The minimum direct gap of YTlBr4 (Cmmm) is to be brought to 3.226 eV, within 0.006 eV, by choosing the strain along [001] under uniaxial stress. Calculations use MS2 in VASP. Before these calculations, the structures were relaxed with PBEsol. Only the settings 0, +0.75, +1.5 and +2.25 % are available for calculation.

The first run, at +0.75 %, gives 3.174 eV. Too low a value results. A second run at 0 % is made to find the direction and gives 3.139 eV. This step went the wrong way. At +2.25 %, on the opposite side, the result is 3.238 eV. Between +0.75 % and +2.25 % the value crosses the target. At +1.5 %, within that range, the result is 3.208 eV. Between +1.5 % and +2.25 % there is no further setting to try. The results for these two settings enclose the target of 3.226 eV. Neither is close enough to it. The best available choice is +2.25 %, which gives 3.238 eV. A linear estimate puts the target at about +1.95 %.